Let me now determine at which share of Bi replaced by Sb the lattice parameter b of Pd3Bi2Se2 (C2/m) equals 8.6016 Å to within 0.0080 Å. I calculate it with RPBE, running SIESTA 5.4.2. The runs I have available cover 0, 25, 50, 75 and 100 % and nothing in between.

I begin at 0 %, which gives 8.6472 Å.

My first run used a setting at one end of the range, and the value came out too high. That leaves settings on one side only, so I try 25 % next, which gives 8.5971 Å. That is within the tolerance, so I stop here.